We look for the strain along [111] under uniaxial stress that brings the volume per atom of AlCo4CuSe8 (F-43m) to 18.52 Å³, with a tolerance of 0.01 Å³. Each run uses PBE in VASP 6.6.1. You can run the calculation only at -1.5, -1, -0.5 and 0 %.

At 0 %, the first calculation yields 18.60 Å³. The current value is too high. From physics we know that stretching a crystal usually gives it more volume, so -1 % is the sensible next choice. It yields 18.52 Å³. The value is within the tolerance, and the search ends after two runs.